We have 12 crystals of four elements and want the one whose shear modulus is 79.93 GPa, give or take 3.00 GPa. Each candidate is calculated separately with HSE06 in VASP 6.6.1.

From earlier calculations we already know the formation energy of each candidate:

| candidate | structure | formation energy (eV/atom) |
|---|---|---|
| Mg2SiPbP4 | I-4 | -0.324 |
| Hf2SiGeO8 | I-4m2 | -3.066 |
| Mg2SiSnAs4 | I-4 | -0.406 |
| Ca2InAgSe4 | I-42m | -1.228 |
| Sr2LuFeO6 | Fm-3m | -2.474 |
| Al4CN2O | I-42m | -1.433 |
| AlGa2Ag3S6 | P31m | -0.580 |
| Mg2AlGa3O8 | R-3m | -2.483 |
| Y2CuAgO4 | P-6m2 | -2.511 |
| Sr2YFeO6 | Fm-3m | -2.481 |
| MgZrTlIr | F-43m | -0.403 |
| Ga2CdSiAs4 | I-42m | -0.330 |

A rule of thumb from earlier work on crystals of four elements: where the formation energy is higher, the shear modulus is mostly lower. This guides the choice here. The calculation for Hf2SiGeO8, the first candidate, gives 106.79 GPa. We are above the target, so I chose Sr2LuFeO6, which has a higher formation energy (-2.474 eV/atom). The calculation gives 80.64 GPa. So this crystal is the one, found after two runs.